Among 16 crystals that contain carbon, which one has a shear modulus of 31.4 GPa, within 5.0 GPa? I find out with PET-MAD-S 1.6 calculations in UPET 0.3.1, one crystal at a time.

For each candidate, the formation energy is known from earlier work, and I collect the values in the following table.

```
candidate          formation energy (eV/atom)
GeSn6C5 (R3)                           0.7550
AlW6SiC4 (P-6m2)                       0.1033
Nb3W3C5 (Cm)                          -0.3086
VWCN (R3m)                            -0.4272
Ti2NbCN2 (Imm2)                       -1.4923
GeSnPb2C2 (P3m1)                       1.0273
LaYCF (P3m1)                          -1.7532
ZrW2C3 (P-3m1)                        -0.2447
Ta3Nb3C2N (P3)                        -0.7942
Ge9C (Cm)                              0.2181
NbMo3C2N2 (Pm)                        -0.4034
ZrTa2Mo3C6 (P2/m)                     -0.3670
V4C3 (Cmmm)                           -0.6563
Nb2V2CN3 (Cmmm)                       -1.0339
SiPb2C (R3m)                           1.0583
Sr2ZrAs4C (C2/m)                      -0.1974
```

Among crystals that contain carbon, earlier results show that a higher formation energy mostly comes with a lower shear modulus. So I use the formation energy to decide which candidate to try.

I start with Nb3W3C5. The calculation gives 138.2 GPa.

This is too high, so I take a crystal with a higher formation energy next: SiPb2C, whose formation energy is 1.0583 eV/atom. It gives 26.7 GPa.

So this crystal is the one I wanted, and I stop here.